Calculations with PBE+D3(BJ) in CP2K were performed for one candidate at a time, to identify which of 12 crystals that contain selenium has an effective hole mass of 0.430 mₑ within 0.050 mₑ. The structures used in these calculations had previously been relaxed with PBE.

The table below lists the band gap of each candidate as known from earlier calculations.

```
candidate            band gap (eV)
ZnCd3Te3Se (R3m)             0.562
ZnCd3TeSe3 (R3m)             0.500
Zn3CdTe2Se2 (Cmm2)           0.616
TeSe3O12 (P-1)               0.664
Mg6SeS5 (P3m1)               2.656
Zn6SeS5 (P3m1)               1.455
Ga2Tl2SeS3 (Pm)              1.012
Zn5Te2Se2S (R3m)             0.355
ZnCd3Te2Se2 (Cmm2)           0.462
Mg2Zn3CdSe5S (P3m1)          1.037
Mg2ZnCd3Se5S (P3m1)          0.865
Mg3CdTe2Se2 (Cmm2)           1.309
```

For crystals that contain selenium, earlier results indicate that the effective hole mass tends to be larger when the band gap is larger. This was used to select the next candidate. Starting with ZnCd3Te3Se, the effective hole mass comes out as 0.181 mₑ. The result is too low. The next candidate, Mg2ZnCd3Se5S, has a larger band gap (0.865 eV) and gives 0.317 mₑ. Connecting the last two results by a straight line gives a band gap of about 1.117 eV for the target. The next candidate, Mg2Zn3CdSe5S (1.037 eV), gives 0.433 mₑ. This crystal meets the criterion, and the search stops here.